To find which of 14 crystals that contain tungsten reaches a formation energy of -0.483 eV/atom, to within 0.030 eV/atom, the candidates go through PBE+D3(BJ) calculations in the unnamed plane-wave code one at a time. The following table lists the known mean atomic mass of each candidate.

```
candidate    structure  mean atomic mass (u)
Ta2W2O11          R-3m                 60.37
WSeS              C2/m                 98.29
TaWS4            P-6m2                 82.17
ZrHf2WSe3S5         Pm                 85.77
W4MoSn3S16       P-6m2                 70.85
WMoSe4            C2/m                 99.28
NbWS4            P-3m1                 67.50
ZrWTe4          Pmn2_1                130.91
NbWMo2S8            Pm                 60.43
Ta2W2Se5S3        P3m1                101.72
VWS4             P-6m2                 60.50
VW3Se8            P3m1                102.85
WSeS               R3m                 98.29
WSnTe2S2            Cm                103.64
```

A pattern from earlier results for crystals that contain tungsten helps here: those whose mean atomic mass is higher mostly have a formation energy that is higher.

The first candidate is Ta2W2Se5S3, with a formation energy of -0.804 eV/atom. The value falls short, which calls for a higher mean atomic mass. Next comes WSnTe2S2, with 103.64 u, and it yields -0.240 eV/atom. Since the result is too high, the search turns to VW3Se8, whose mean atomic mass is lower at 102.85 u. Its result is -0.589 eV/atom. With a target of -0.483 eV/atom, the search comes up empty. Judging by the results and the rule that shaped the search, a suitable crystal would need a mean atomic mass between 102.85 u and 103.64 u. Among the candidates not yet tried, none lies in that band. The nearest result remains that of VW3Se8, at -0.589 eV/atom.